Adjusting the pressure to set the Fermi velocity of NiCu2Sn (F-43m)

At which pressure does the Fermi velocity of NiCu2Sn (F-43m) reach 8.53 ×10⁵ m/s, within 0.03 ×10⁵ m/s? We answer this with a series of PBEsol calculations in CP2K 2026.2. All structures had previously been relaxed with PBE, a different method from the one used for the properties. Because the runs could be performed only at 0, 5, 10 and 15 GPa, the search for the wanted value is restricted to these settings.

The first run, at 10 GPa, gives 8.77 ×10⁵ m/s. The value is too high. Because one run cannot indicate the direction, a second one at 0 GPa is needed, and it gives 8.28 ×10⁵ m/s. From the last two runs, a linear estimate puts the target at roughly 5.1 GPa. At 5 GPa, the closest setting available, the result is 8.55 ×10⁵ m/s. This lies within the tolerance, so the search ends here.